The task is to find, among 15 films that contain cadmium, one whose ionisation energy is 6.55 eV to within 0.07 eV. Each candidate is calculated separately with HSE06@PBE in GPAW 26.7.0. These calculations use structures that had already been relaxed with r2SCAN.

Earlier calculations give the band gap of each candidate, as listed in the table below.

| candidate | crystal structure | film | band gap (eV) |
|---|---|---|---|
| MgCd2C3N6(010) | C2/m | 5.2 Å | 3.42 |
| Cd3Se2S(100) | Imm2 | 6.5 Å | 2.37 |
| CdPbTeS(11-20) | R3m | 6.3 Å | 2.50 |
| CsCdBr3(10-10) | P6_3/mmc | 6.6 Å | 4.33 |
| MgCd2S3(010) | Imm2 | 18.4 Å | 2.83 |
| CdP2(010) | Pna2_1 | 8.2 Å | 1.30 |
| Cd2SeS(100) | Pmn2_1 | 4.3 Å | 2.84 |
| CdS(110) | zinc blende | 6.2 Å | 2.63 |
| CdSnP2(110) | I-42d | 6.3 Å | 1.14 |
| ZnCdTeSe(11-20) | R3m | 4.3 Å | 2.87 |
| Mg3ZnCd2Te6(010) | Cm | 13.6 Å | 2.49 |
| CdZnS2(11-20) | P3m1 | 3.9 Å | 3.72 |
| Cd3SeS2(010) | Imm2 | 12.6 Å | 2.07 |
| BaCdSbF(100) | P4/nmm | 4.6 Å | 1.17 |
| MgCdHgTe3(010) | Imm2 | 4.6 Å | 2.38 |

In films that contain cadmium, as earlier results show, the ionisation energy is mostly higher where the band gap is larger. This points to which candidate to take.

For the first candidate, Cd2SeS(100), the calculation gives 6.47 eV.

This is too low, so the next candidate should have a larger band gap: ZnCdTeSe(11-20), with 2.87 eV. It gives 6.11 eV.

This runs against the rule of thumb: ZnCdTeSe(11-20) takes us further from the target. Other factors besides the band gap play a part, so the search goes on. To bring the value up, we pick a crystal whose band gap is larger: MgCd2C3N6(010), at 3.42 eV. The result is 5.83 eV.

With MgCd2C3N6(010), the value moved away from the target instead of towards it. This shows that the band gap does not settle the matter alone, and the search continues. To bring the value up, we pick a crystal whose band gap is larger: CsCdBr3(10-10), at 4.33 eV. The result is 6.51 eV.

Since this result lies within the tolerance, this crystal is the one sought.